optB88-vdW calculations in VASP, one candidate at a time, are used to find which of 12 crystals with the rock-salt structure reaches a mean nearest-neighbour distance of 3.2018 Å within 0.0400 Å. The table gives the known mean atomic mass of every candidate.

\begin{tabular}{lr}
\hline
candidate & mean atomic mass (u) \\
\hline
HfC & 95.3 \\
HfN & 96.2 \\
CdS & 72.2 \\
InC & 63.4 \\
PbS & 119.6 \\
TaC & 96.5 \\
CaS & 36.1 \\
LaSb & 130.3 \\
HfB & 94.7 \\
TiN & 30.9 \\
ZrN & 52.6 \\
SnTe & 123.2 \\
\hline
\end{tabular}

Guided by earlier results, in which crystals with the rock-salt structure with a higher mean atomic mass mostly show a larger mean nearest-neighbour distance, the search proceeds accordingly.

1. For PbS, the first candidate, the mean nearest-neighbour distance is 2.9894 Å.
2. Too low. A higher mean atomic mass is needed, so LaSb (mean atomic mass 130.3 u) is calculated, giving 3.2704 Å.
3. From a straight line through the last two points, the target lies at a mean atomic mass near 127.7 u. We calculate SnTe (123.2 u) and obtain 3.2074 Å.

This is the crystal sought, found after three runs.